Finding the biaxial strain in the (0001) plane that gives CrAgTeSe (R3m) the wanted Fermi velocity

What we want is the biaxial strain in the (0001) plane at which CrAgTeSe (R3m) has a Fermi velocity of 3.54 ×10⁵ m/s, give or take 0.03 ×10⁵ m/s. To find it, we run r2SCAN calculations in VASP 6.6.1. For the structures, we used ones already relaxed with PBEsol, a separate method from the one used here. Here the choice is fixed in advance: a run is possible at -3, -1.5, 0, +1.5 and +3 % and at no other setting.

Our first run is at 0 %, and it returns 4.04 ×10⁵ m/s. Higher than we want. A single run can't show the direction, so we take +3 % next and get 3.53 ×10⁵ m/s. So we are within the tolerance of the target and can stop here.